The shear strain between [010] and [100] at which the mean nearest-neighbour distance of TaNbP2 (Imm2) reaches 2.5197 Å, within 0.0020 Å, was sought by calculations at the PET-OMat-S level with UPET 0.3.1. Runs are available at 0, +1.5, +3 and +4.5 % only.

The search was started at 0 %. The result was 2.5408 Å. A value above the target was obtained in the first run, which used a setting at one end of the range. The search is therefore continued on the one remaining side, with +1.5 %. The result is 2.5347 Å. A straight line through the last two runs reaches the target at about +5.2 %. The nearest available setting, +4.5 %, was used next and gave 2.5041 Å. The last two results, joined by a straight line, place the target at about +3.0 %. At +3 %, the nearest setting available, 2.5194 Å was obtained. The target of 2.5197 Å is thus met within the tolerance, and the search is ended after four runs.